## Search among films that contain oxygen for a target ionisation energy

The aim is to find, among 15 films that contain oxygen, one with an ionisation energy of 8.07 eV, within 0.10 eV. Candidates are calculated one at a time with LDA in VASP 6.6.1.

From earlier calculations, the mean nearest-neighbour distance is known for every candidate:

```
candidate        crystal structure                     film  mean nearest-neighbour distance (Å)
Si6PN5O3(110)                    –   14 Å, P at the surface                                1.687
Si2N2O(110)                 Cmc2_1                    4.7 Å                                1.630
InCuO2(11-20)             P6_3/mmc                    8.2 Å                                1.874
CO2(100)                  P4_12_12                    4.0 Å                                1.241
Li3Zn2SbO6(010)               C2/m                    4.5 Å                                1.929
ZrO2(100)                   Pca2_1                    7.8 Å                                2.013
TiSnO4(100)                  I-4m2                    5.7 Å                                1.903
ScInO3(11-20)                  R3c                   10.7 Å                                2.033
Na4Br2O(001)                I4/mmm                    7.3 Å                                2.459
LiNbO3(0001)                   R-3                   13.9 Å                                1.911
TaNbO5(100)                 Pmn2_1                    3.8 Å                                1.851
BaSnPbO4(001)                    –  13 Å, Pb at the surface                                2.213
TiO2(001)                 I4_1/amd                    7.1 Å                                1.913
SnO2(100)                 I4_1/amd                    6.0 Å                                1.997
Mg2SO(001)                       –    8 Å, S at the surface                                2.116
```

Earlier results for films that contain oxygen show that those with a larger mean nearest-neighbour distance mostly have a lower ionisation energy, and this guides the choice. The search begins with Mg2SO(001), which gives 4.67 eV. Si2N2O(110) follows, as its mean nearest-neighbour distance of 1.630 Å is smaller and the last result was too low. The result is 7.03 eV. Too low. Next comes CO2(100), whose mean nearest-neighbour distance is smaller at 1.241 Å, and it gives 8.11 eV. Here the result falls within the tolerance, identifying this crystal as the one looked for.